This search looks for the pressure at which the lattice parameter a of Rb2SrSnIBr5 (Pmmm) comes to 5.712 Å, within 0.008 Å. Each run uses PBEsol in GPAW. Only the values 0, 0.5, 1 and 2 GPa can be sampled in the calculations.

The search begins at 0 GPa, which gives 5.798 Å.

The value is too high at this point. We moved to 0.5 GPa, since pressure usually shortens the lattice parameters. The new value is 5.754 Å.

A linear estimate from the last two runs puts the target near 0.98 GPa. The closest setting is 1 GPa. It gives 5.714 Å.

The value is within the tolerance. No further runs are needed. The search took three runs.

For reference, every run is listed below in the order it was made.

```
pressure (GPa)  a (Å)
0               5.798
0.5             5.754
1               5.714
```